Goal: find the pressure at which the lattice parameter b of YScGaN3 (Imm2) equals 4.65 Å to within 0.01 Å. Method: PET-MAD-S 1.6+D3(BJ) calculations in UPET 0.3.1. For this question, the set of allowed settings is fixed: 0, 2.5, 5, 7.5 and 10 GPa.

At 0 GPa, the first run gives 4.68 Å. The next run uses 5 GPa and gives 4.63 Å. This choice follows from two facts: the value so far is too high, and pressure usually shortens the lattice parameters.

The linear estimate from the last two runs is about 3.0 GPa. At 2.5 GPa, the nearest available setting, the result is 4.65 Å. This lies within the tolerance around the target, and the search is complete after three runs.